## Finding a crystal with a target minimum direct gap among crystals of space group Cm

Here we search among 12 crystals of space group Cm for a crystal with a minimum direct gap of 1.89 eV, give or take 0.10 eV. Each candidate is calculated separately with PBE in GPAW 26.7.0. For these calculations we started from crystal structures that had been relaxed with PBEsol. The table below gives the mean atomic mass of each candidate, a value we already know before the search begins.

```json
[
  {"candidate": "In2SiSnO7", "mean atomic mass (u)": 44.40},
  {"candidate": "Zn5HgTe5S", "mean atomic mass (u)": 99.80},
  {"candidate": "ScAl3O6", "mean atomic mass (u)": 22.19},
  {"candidate": "Al2In2BAs5", "mean atomic mass (u)": 66.90},
  {"candidate": "AlGa3B2N6", "mean atomic mass (u)": 28.48},
  {"candidate": "Sc3Zn2Ga3CdO12", "mean atomic mass (u)": 37.10},
  {"candidate": "ScAlGaN3", "mean atomic mass (u)": 30.61},
  {"candidate": "Al3GaP4", "mean atomic mass (u)": 34.32},
  {"candidate": "ScIn3O6", "mean atomic mass (u)": 48.54},
  {"candidate": "Ba3TiAl2O8", "mean atomic mass (u)": 45.84},
  {"candidate": "MgZnGe2O6", "mean atomic mass (u)": 33.09},
  {"candidate": "AlGa3P4", "mean atomic mass (u)": 45.01}
]
```

For crystals of space group Cm, earlier results suggest that a higher mean atomic mass usually goes together with a smaller minimum direct gap. This gives us a useful hint about which candidate to try next. We begin with Ba3TiAl2O8, whose minimum direct gap comes out as 2.37 eV. Since the result is too high, the next candidate should have a higher mean atomic mass. ScIn3O6, at 48.54 u, gives 1.97 eV. With this result we have found the crystal we were after, and no further calculations are needed. In total, the search for 1.89 eV took two runs.